Finding the thickness of a film with (010) faces that gives Ta2VCN2 (Amm2) a chosen surface energy

The question is at which thickness of a film with (010) faces the surface energy of Ta2VCN2 (Amm2) reaches 3.926 J/m², within 0.002 J/m². We answer it with LDA calculations in VASP 6.6.1. For this question, only the settings 4.5, 8.9, 13.4 and 17.8 Å are open to us in the runs.

At 8.9 Å, the first calculation gives 3.922 J/m². This is too low, and one point alone does not tell us which way to move. The second run, at 4.5 Å, gives 3.843 J/m². The last step went the wrong way. We turn around and try 13.4 Å, on the other side. It gives 3.927 J/m². With this, the target of 3.926 J/m² is met within the tolerance, and the search stops.